Which of 12 crystals that contain antimony has a volume per atom of 36.8 Å³, within 0.7 Å³? The volume per atom is calculated with LDA in CP2K, one candidate at a time. The mean atomic mass of each candidate is known in advance, as the table shows:

| candidate | mean atomic mass (u) |
|---|---|
| NaSbO3 (R-3) | 38.55 |
| SnSb (rock salt) | 120.23 |
| In3SbAs2 (P3m1) | 102.68 |
| GaIn3Sb2As2 (Pmm2) | 100.94 |
| Zr10SiSb6As (P-31m) | 96.99 |
| Bi2SbSe3 (P3m1) | 129.44 |
| Tl5BiSb4 (Cm) | 171.79 |
| Bi2SbTe3 (P3m1) | 153.75 |
| BSbP2 (P3m1) | 48.63 |
| AlGa3Sb4 (P-43m) | 90.40 |
| B2SbAs (P-4m2) | 54.58 |
| Al3B3SbN5 (Cm) | 25.43 |

Past calculations on crystals that contain antimony point to a trend. A higher mean atomic mass mostly comes with a larger volume per atom. This guides the choice of candidates.

1. The search opens with In3SbAs2. Its volume per atom is 29.6 Å³.
2. This is below the target. A candidate with a higher mean atomic mass should help, and Bi2SbTe3 has one, at 153.75 u. Its result is 32.4 Å³.
3. The result falls short. We turn to a crystal with a higher mean atomic mass: Tl5BiSb4, at 171.79 u. Its result is 36.5 Å³.

This crystal is the one the search was looking for.